Among 10 crystals that contain caesium, the workflow seeks one with a minimum direct gap within 0.10 eV of 2.56 eV, calculating the minimum direct gap with PBE in GPAW for one candidate at a time. Each candidate is listed with its known mean atomic mass:

| candidate | structure | mean atomic mass (u) |
|---|---|---|
| Cs2SnPbI6 | P4/mmm | 135 |
| CsRbSn2Br6 | P4/mmm | 94 |
| CsRbSn2I6 | P4/mmm | 122 |
| Cs2ZnSnBr6 | I4/m | 93 |
| CsYHf2O6 | P4/mmm | 67 |
| CsKAu2 | P4/mmm | 141 |
| Cs2Sr2Br3Cl3 | P-4m2 | 79 |
| Cs2Pb2I3F3 | Pmm2 | 112 |
| CsPbI3 | cubic perovskite | 144 |
| CsPbIF2 | Pmmm | 101 |

In earlier results on crystals that contain caesium, mean atomic masses and minimum direct gaps mostly move in opposite directions, a higher mean atomic mass going with a smaller minimum direct gap. The search relies on this.

Run 1: CsKAu2, giving 1.39 eV.

Too low. A candidate with a lower mean atomic mass is next, CsRbSn2I6 (122 u), which gives 0.47 eV.

For CsRbSn2I6, the result moved the wrong way despite its mean atomic mass, so the rule of thumb is not exact. The search goes on. Next, with a lower mean atomic mass: Cs2Sr2Br3Cl3 (79 u), giving 4.70 eV.

The linear estimate from the last two results is a mean atomic mass of about 101 u. The closest candidate left is CsPbIF2, at 101 u, which gives 3.06 eV.

From a straight line through the last two runs, the target lies near a mean atomic mass of 108 u. Cs2Pb2I3F3 (112 u) is nearest among the rest and gives 2.61 eV.

The search stops here, since this crystal matches 2.56 eV.